Matching a required ionisation energy within a set of films that contain indium

The search is for a crystal among 10 films that contain indium whose ionisation energy is 5.3 eV within 0.1 eV. Calculations with HSEsol in VASP 6.6.1 are done for one candidate at a time. Geometries were taken from a previous relaxation with PBEsol. Values of band gap known from earlier calculations are listed below for each candidate:

| candidate | crystal structure | film | band gap (eV) |
|---|---|---|---|
| RbIn3Au2Te6(101) | – | 8 Å, Au at the surface | 1.846 |
| In3Au2I5(001) | – | 12 Å, Au at the surface | 1.667 |
| GaInP2(100) | Pmn2_1 | 4.0 Å | 2.677 |
| InAs(110) | zinc blende | 12.9 Å | 1.190 |
| SrInP(001) | – | 9 Å, In at the surface | 0.583 |
| GaIn3N4(010) | Cm | 3.4 Å | 2.170 |
| ScInN2(110) | P4/mmm | 9.1 Å | 0.942 |
| AlIn2AsP2(11-20) | P3m1 | 4.1 Å | 2.495 |
| In3As2P(110) | C222_1 | 17.1 Å | 1.399 |
| Al2InAsP2(11-20) | P3m1 | 4.0 Å | 2.661 |

Earlier results for films that contain indium indicate that those with a larger band gap mostly have a higher ionisation energy, and the choice was guided by this.

1. For SrInP(001), taken as the first candidate, 5.0 eV is obtained.
2. As the result is below the target, ScInN2(110) was chosen next for its larger band gap (0.942 eV). This gives 4.3 eV.
3. The result for ScInN2(110) moved away from the target, against the rule of thumb, so band gap is evidently not all that matters. The search is continued. As the result is below the target, GaIn3N4(010) was chosen next for its larger band gap (2.170 eV). This gives 6.1 eV.
4. The linear estimate based on the last two points gives a band gap of about 1.624 eV. Among the candidates not yet calculated, In3Au2I5(001) is closest at 1.667 eV. It gives 6.0 eV.
5. To bring the result down, InAs(110) was tried, having a smaller band gap of 1.190 eV. It gives 5.3 eV.

This crystal meets the tolerance and is the one that was looked for.